The aim is to find the biaxial strain in the (0001) plane at which the minimum direct gap of Mo2Se3S (P3m1) reaches 1.792 eV, within 0.020 eV. This is determined from HSE06@PBE calculations in GPAW 26.7.0. All structures had previously been relaxed with PBE+D3(BJ). Only the following settings can be computed: -1.5, -0.75, 0, +0.75 and +1.5 %.

The first run, at 0 %, gives 1.686 eV. A second run at +1.5 % is needed to establish the direction, since the first value is too low. It gives 1.495 eV. Fitting a straight line to the last two results puts the target near -0.83 %. The run is made at -0.75 %, the nearest available setting, giving 1.782 eV. This run is within the tolerance. No further settings are tried.